Determination of the biaxial strain in the (0001) plane at which C (P6_3/mmc) attains a specified elastic constant C12

The elastic constant C12 of C (P6_3/mmc) is to be brought to 152.6 GPa, within 3.0 GPa, by adjusting the biaxial strain in the (0001) plane. Each run is a rev-vdW-DF2 calculation in Quantum ESPRESSO 7.5. Runs can be performed only at 0, +0.5, +1 and +1.5 %.

The initial run is made at 0 % and gives 188.8 GPa. At the extreme setting used first, the value was too high. This leaves only the settings on one side to be tried. The run at +1 % gives 151.9 GPa. The search concludes at +1 %, where the value of 151.9 GPa satisfies the target of 152.6 GPa, after two runs. By interpolation between runs, the setting for exactly 152.6 GPa is roughly +0.981 %.